Using PBE in GPAW 26.7.0, we search for the share of S replaced by Se at which ZnS (zinc blende) has a band gap of 2.03 eV, to within 0.04 eV. Calculations are available only at 0, 25, 50, 75 and 100 %.

The first run, at 100 %, gives 1.17 eV.

Because the first run, at the end of the range, produced a value below the target, the search continued on the only side left. The run at 50 % gave 1.49 eV.

The last step moved in the right direction but not far enough, so the next run is at 0 %, further on. It gives 2.02 eV.

With this, the search for 2.03 eV is complete after three runs.